The aim is to find the pressure at which GeSn4Te3S2 (I4mm) has a lattice parameter c of 30.0509 Å, to within 0.0200 Å. Calculations were carried out with WC in SIESTA. Runs can be carried out at 0, 0.5, 1 and 1.5 GPa and at no other settings.

The value obtained at 0 GPa, the starting point, is 30.3084 Å.
So far the value is too high. It is known that pressure usually shortens the lattice parameters. The search therefore continues with 1 GPa, and the result is 30.0569 Å.
The value 30.0569 Å obtained at 1 GPa satisfies the target, so no further runs are required.